Among 13 crystals of space group I4/mmm, we look for one whose minimum direct gap comes to 1.88 eV, with a tolerance of 0.20 eV. We compute the minimum direct gap candidate by candidate, using G0W0@PBE in VASP. For the geometry, we rely on a prior relaxation with PBE. The following table gives the mean atomic mass for each candidate, which is known before the search.

\begin{tabular}{lr}
\hline
candidate & mean atomic mass (u) \\
\hline
K2NaCl3 & 34.6 \\
Sc2SO2 & 30.8 \\
CaC2 & 21.4 \\
Ca2SiO4 & 24.6 \\
SrLi2Ta2O7 & 47.9 \\
Al2Os & 81.4 \\
Sr2SnO4 & 51.1 \\
Bi2SeO2 & 105.8 \\
SiPb2O4 & 72.4 \\
CaO2 & 24.0 \\
Sc2SeO2 & 40.2 \\
Sr2TiO4 & 41.0 \\
BaLi2Se2 & 61.8 \\
\hline
\end{tabular}

The choice follows a trend from earlier results. In crystals of space group I4/mmm, the minimum direct gap is mostly smaller when the mean atomic mass is higher.

The search opens with Sc2SO2, which gives 3.84 eV. Since the last value is too high, the next candidate is BaLi2Se2, with a higher mean atomic mass of 61.8 u. We obtain 2.99 eV. The last two results suggest, by a straight line, a mean atomic mass of about 102.3 u for the target. Among the candidates left, Bi2SeO2 (105.8 u) is nearest, and its result is 1.84 eV. The result falls within the tolerance, so this is the crystal the search is after.